# Selecting among crystals that contain aluminium by maximum zone-centre phonon frequency without LO shift

Among 12 crystals that contain aluminium, we seek one whose maximum zone-centre phonon frequency without LO shift is 844.79 cm⁻¹ within 20.00 cm⁻¹, calculating candidates one by one with PBEsol in VASP 6.6.1. The table below lists the volume per atom of every candidate, taken from earlier calculations.

```
candidate              volume per atom (Å³)
TiAl3 (P4/mmm)                       16.120
LuYAl2O6 (P4/mmm)                     9.786
Al4PN3 (Pm)                          12.489
NaAlGe (half-Heusler)                20.937
Al2SbAs (C222)                       25.930
La2ScAlO6 (I4/m)                     11.851
Al3Mo (Cu3Au type)                   14.923
TiAlCoIr (P4mm)                      13.050
AlAuS2 (P6_3/mmc)                    19.047
VAlC2 (P6_3mc)                       11.522
SrAl2Te4 (I422)                      32.014
Al3Ga2SbAs4 (R3m)                    24.058
```

Within crystals that contain aluminium, those with a larger volume per atom have mostly shown a lower maximum zone-centre phonon frequency without LO shift in earlier results, and the selection follows this rule.

1. Calculation starts with Al4PN3, whose maximum zone-centre phonon frequency without LO shift comes out at 713.50 cm⁻¹.
2. This is too low, so a crystal with a smaller volume per atom is next: LuYAl2O6, with 9.786 Å³. It gives 838.75 cm⁻¹.

The search therefore ends here, with this crystal as the one sought.